The task is to find which of 9 crystals that contain nitrogen has a transverse speed of sound of 3.638 km/s, within 0.080 km/s. The transverse speed of sound is calculated one candidate at a time with PET-OMat-S in UPET.

The table below lists the volume per atom for each candidate, as known from earlier calculations.

```
candidate,structure,volume per atom (Å³)
CrW2MoN4,Cm,9.7
Y5Ga2N7,R3m,16.6
Zr5HfN8,R-3m,13.6
VW2CN2,Amm2,9.9
GaIn3As2N2,Pm,20.7
YSc4N5,R-3m,12.2
HfSn5N8,I-4,15.6
InSiCN,P3m1,12.9
HfW2SnN4O4,Cm,14.2
```

Among crystals that contain nitrogen, a larger volume per atom has mostly gone with a lower transverse speed of sound in earlier results. I used that to guide the choice.

For the first run I took InSiCN, and the result is 4.419 km/s. The value is too high. Going to a larger volume per atom leads to HfSn5N8 at 15.6 Å³, which gives 2.416 km/s. A linear estimate from the last two runs gives a volume per atom of roughly 14.0 Å³. The nearest crystal still available is HfW2SnN4O4 (14.2 Å³), with a result of 2.877 km/s. Since the value falls short, the next candidate is Zr5HfN8, whose volume per atom of 13.6 Å³ is smaller. The result is 3.440 km/s. So the search ends here with no hit. It is worth seeing how that conclusion is reached. The results and the guiding rule together say the wanted crystal should have a volume per atom between 12.9 Å³ and 13.6 Å³, and when I checked the candidates we had not run yet, none of them fell between those values. The closest result was Zr5HfN8's, at 3.440 km/s.